## Setting the minimum direct gap of Mg2Si (antifluorite) through the shear strain between [001] and [110]

Take Mg2Si (antifluorite). We change its shear strain between [001] and [110] until the minimum direct gap is 2.42 eV, within 0.02 eV. The calculations are HSE06, done in VASP 6.6.1. The structures were relaxed beforehand. That was done with r2SCAN. There are runs at 0, +1.5, +3 and +4.5 %. Those are the only settings we can use.

At 0 %, the first run gives 2.58 eV. With the extreme setting yielding an excessive value in the first run, the remaining candidates all lie on a single side. The subsequent calculation at +3 % returns 2.41 eV.

This is close enough to 2.42 eV. We are done, after two runs. Between the runs, interpolation gives about +2.82 % for a value of exactly 2.42 eV.